The biaxial strain in the (0001) plane at which TiMoTe4 (P-6m2) reaches a target mean nearest-neighbour distance

We determine the biaxial strain in the (0001) plane for which the mean nearest-neighbour distance of TiMoTe4 (P-6m2) equals 2.745 Å within 0.002 Å, and we do so by running rev-vdW-DF2 calculations in Quantum ESPRESSO. Only the settings -3, -1.5, 0, +1.5 and +3 % are open to us for calculations.

We begin with a run at 0 %, which gives 2.761 Å. So far the result is too high. We know that stretching a crystal usually moves its atoms apart. This points to -1.5 %, which yields 2.753 Å.

A straight line through the last two runs reaches the target at about -3.0 %. The nearest available setting is -3 %, which gives 2.746 Å. The search stops here, with three runs in total, because this value matches 2.745 Å closely enough.